A target lattice parameter c among crystals of space group P31m that contain sulfur

The aim is to find, among 12 crystals of space group P31m that contain sulfur, one with a lattice parameter c of 6.342 Å to within 0.030 Å. Each candidate was calculated in turn with PET-OMAD-S in UPET. The mean atomic mass is already known for each candidate:

```
candidate      mean atomic mass (u)
Zn6TeS5                       56.68
Cd6Se5S                       91.78
Cd6Te2SeS3                    92.07
Mg2Zn3CdSe3S3                 57.52
AlGa2Ag3S6                    56.87
Mg3Zn2CdSe3S3                 54.10
Mg2Zn3SnSe3S3                 58.05
Zn2CdHg3Se3S3                 98.17
Cd3Hg3TeSe2S3                110.06
Cd3Hg3Te2SeS3                114.11
Na6S5O                        26.19
Zn3Cd3TeSe3S2                 80.17
```

Earlier results for crystals of space group P31m that contain sulfur suggest that the lattice parameter c is mostly larger where the mean atomic mass is higher, and the search uses this as a guide.

For Zn3Cd3TeSe3S2, the first candidate, the lattice parameter c is 6.802 Å. The value is too high, so the next candidate, Zn6TeS5, has a lower mean atomic mass (56.68 u). It yields 6.346 Å. So this is the one, and the search is complete after two runs.